To find an electron affinity of 4.585 eV, within 0.060 eV, among 11 films that contain arsenic, we calculate the electron affinity of single candidates in turn, with WC in GPAW. Before these calculations, the structures were relaxed with a different method, r2SCAN.

We start from values of band gap that were already calculated for every candidate:

```
candidate,crystal structure,film,band gap (eV)
CuAsS(010),Pnma,5.6 Å,0.90
CaBe2As2(11-20),P-3m1,5.8 Å,1.10
LuZnCuAs2(11-20),P3m1,8.1 Å,0.55
BeSiAs2(110),I-42d,3.8 Å,1.28
GaInAsN(11-20),P3m1,3.8 Å,1.91
Al3AsPN(11-20),P3m1,5.5 Å,0.66
Ga3AsN2(110),Cmc2_1,10.3 Å,1.19
GaAs(110),zinc blende,6.0 Å,0.25
AlInAsP(100),Pmn2_1,8.2 Å,1.37
ZnSnAs2(110),I-42d,10.3 Å,0.30
B3AsP2(11-20),P3m1,8.1 Å,0.52
```

To choose the next candidate, we use a trend seen in earlier results for films that contain arsenic: where the band gap is larger, the electron affinity is mostly smaller.

First we calculate CaBe2As2(11-20) and find 3.107 eV.

The value lies below the target. Moving to a smaller band gap, we calculate GaAs(110), whose band gap is 0.25 eV, and get 4.803 eV.

By a straight-line estimate, we want a band gap of about 0.36 eV. The remaining candidate closest to this is ZnSnAs2(110), at 0.30 eV, and it gives 4.567 eV.

This crystal meets the requirement, which completes the search.